Problem: find the biaxial strain in the (0001) plane for which the mean nearest-neighbour distance of ScAlO3 (R3c) is 1.951 Å, within 0.002 Å. Method: calculations with MACE-MPA-0, carried out in MACE. Only the settings 0, +1, +2 and +3 % are available for the runs, so the answer has to be one of these.

We start at +3 %. The result is 1.962 Å. The value so far is too high. Since stretching a crystal usually moves its atoms apart, the next setting to try is +1 %, which gives 1.939 Å. A straight line through the last two runs reaches the target at about +2.0 %. The nearest available setting is +2 %, which gives 1.950 Å. The search is therefore complete after three runs, with the result within the tolerance.

Here are all the runs in the sequence in which they were done.

\begin{tabular}{lr}
\hline
strain (\%) & mean nearest-neighbour distance (Å) \\
\hline
3 & 1.962 \\
1 & 1.939 \\
2 & 1.950 \\
\hline
\end{tabular}